Which of 10 crystals of two elements has a volume per atom of 32.8 Å³, within 1.0 Å³? The volume per atom is calculated with PBE in VASP 6.6.1, one candidate at a time.

The mean atomic mass of each candidate is already known:

| candidate | structure | mean atomic mass (u) |
|---|---|---|
| Sc2Si3 | P-3m1 | 34.83 |
| Rb2Ag | P4/mmm | 92.94 |
| KSi2 | P4/mmm | 31.76 |
| HfPt2 | P6/mmm | 189.55 |
| In3Sb2 | Pn-3m | 117.60 |
| CrN2 | I4/mmm | 26.67 |
| ZnSe | I-4m2 | 72.18 |
| Sn5As3 | P-62m | 102.29 |
| TaH5 | P-62m | 31.00 |
| Ga2I | cubic Laves | 88.78 |

Earlier results for crystals of two elements show that those with a higher mean atomic mass mostly have a larger volume per atom. This guides the choice here. For Rb2Ag, the first candidate, the result is 63.1 Å³. Above the target. A lower mean atomic mass is tried with CrN2 (26.67 u), which gives 10.3 Å³. A straight line through the last two results puts the target at a mean atomic mass of about 54.91 u. Of those left, ZnSe comes nearest (72.18 u) and gives 23.5 Å³. Too low, so next is Ga2I, with its higher mean atomic mass (88.78 u). It comes out at 27.4 Å³. No match found. The expected mean atomic mass runs from 88.78 u to 92.94 u, based on the results so far and the search rule. No untried candidate lies in this interval. The nearest result was that of Ga2I, at 27.4 Å³.